A search was made among 14 crystals of three elements for a maximum zone-centre phonon frequency without LO shift of 523 cm⁻¹, within 10 cm⁻¹, with each candidate calculated in turn using WC in Quantum ESPRESSO 7.5. Previously calculated values of the volume per atom for the candidates were as follows.

```
candidate	structure	volume per atom (Å³)
Sc3InN4	Pm-3m	11.6
TiGeO3	cubic perovskite	11.4
AlInAs2	P-4m2	25.2
YScN2	P4/mmm	12.9
Al2SbAs	P4/mmm	20.9
KGaHg2	F-43m	24.7
LiZnP	half-Heusler	15.4
ScInN2	P4/mmm	12.0
KGaIn2	F-43m	25.5
HfTeF2	P4/mmm	23.4
LiMgP	half-Heusler	18.0
Cd2TeS	P-4m2	29.4
TaFeSb	half-Heusler	17.1
Ca3PbO	Pm-3m	22.1
```

Earlier results for crystals of three elements showed that those with a larger volume per atom mostly had a lower maximum zone-centre phonon frequency without LO shift, and this guided the choice of candidates. The search began with Al2SbAs, which gave a maximum zone-centre phonon frequency without LO shift of 268 cm⁻¹. To raise the result, a candidate with a smaller volume per atom was selected, namely Sc3InN4 (11.6 Å³). It gave 529 cm⁻¹. This crystal satisfied the requirement of 523 cm⁻¹, and the search closed after two runs.